Using VASP 6.6.1 with PBE, we search for the strain along [1-100] under uniaxial stress at which the volume per atom of Cs2MnNiI6 (P-3m1) comes to 40.583 Å³ within 0.040 Å³. We can run calculations at -3.6, -2.4, -1.2 and 0 %, and at no other settings.

A first calculation at 0 % yields 40.852 Å³.

It is well established that stretching a crystal usually gives it more volume. With the current value too high, the sensible next choice is -1.2 %, and it yields 40.584 Å³. Since this lies within the tolerance, no further runs are needed.